**Finding the right share of Si replaced by Hf for a chosen lattice parameter c in Si3SnO8 (Immm)**

The aim is to find the share of Si replaced by Hf that gives Si3SnO8 (Immm) a lattice parameter c of 6.8655 Å, within 0.0300 Å. This is worked out with a series of calculations using SevenNet-l3i5 in SevenNet 0.13.0. Results can be obtained for 0, 33.3, 66.7 and 100 % and nothing in between.

We start at 0 % and get 6.2786 Å. The opening run sat at one end of the range of settings, and its value was too low. With only one direction left to explore, we move to 33.3 %, which produces 6.4166 Å. This is closer, but not there yet. The next run goes further, to 66.7 %, and gives 6.6110 Å. The step was in the right direction but too short, so we go on to 100 % and get 6.8567 Å. That is close enough, and the search ends.

The table below lists every run described above, in the order in which they were made.

| share replaced (%) | c (Å) |
|---|---|
| 0 | 6.2786 |
| 33.3 | 6.4166 |
| 66.7 | 6.6110 |
| 100 | 6.8567 |